Share of Cu replaced by Ag that gives CuSn (NiAs type) the wanted volume per atom

For CuSn (NiAs type), the volume per atom depends on the share of Cu replaced by Ag. This search finds the share of Cu replaced by Ag that gives a volume per atom of 18.5 Å³, within 0.2 Å³. The calculations are done with r2SCAN in the unnamed plane-wave code. Runs are possible only at the following settings: 0, 33.3, 66.7, 83.3 and 100 %.

A first calculation is made at 66.7 %. It returns 21.7 Å³.

The result lies above the target. The direction of change is not yet known. The next run, at 83.3 %, gives 22.4 Å³.

The last step went in the wrong direction. The next run is at 33.3 %, on the other side. It gives 20.2 Å³.

The last step fell short. The search continues past it, at 0 %. The calculation gives 18.6 Å³.

The result is close enough to the target. The search finishes after four runs.